Calculations with PET-OMAD-S+D3(BJ) in UPET are run on one candidate at a time to find which of 9 crystals of four elements has a longitudinal speed of sound of 5.199 km/s, within 0.200 km/s.

For each candidate, the mean nearest-neighbour distance from earlier calculations is as follows.

| candidate | structure | mean nearest-neighbour distance (Å) |
|---|---|---|
| Mg6TeSe3S2 | P3m1 | 2.50 |
| Sc2GaIn2N5 | R3m | 2.21 |
| In6SbAs2P3 | P31m | 2.56 |
| Li2BiSbO6 | R3 | 2.02 |
| Y2Al3GaN6 | P3m1 | 2.13 |
| Mg3ZnCd4S8 | Pm | 2.41 |
| NaSrIn3P4 | P-43m | 2.62 |
| NaVSeS | P-6m2 | 2.48 |
| ScAl2GaN4 | P-42m | 1.93 |

Earlier results for crystals of four elements show that those with a larger mean nearest-neighbour distance mostly have a lower longitudinal speed of sound, which guides the choice.

1. Candidate one is NaSrIn3P4: 4.162 km/s.
2. Below target. Next is NaVSeS, whose mean nearest-neighbour distance is smaller, at 2.48 Å. It returns 5.655 km/s.
3. The straight line through the two latest results meets the target at a mean nearest-neighbour distance near 2.52 Å. The next candidate, Mg6TeSe3S2 (2.50 Å), returns 4.570 km/s.

Search closed without a match. On the results so far and the rule guiding the search, the wanted crystal should have a mean nearest-neighbour distance between 2.48 Å and 2.50 Å, but none of the untried candidates falls within that range. The nearest result was that of NaVSeS, at 5.655 km/s.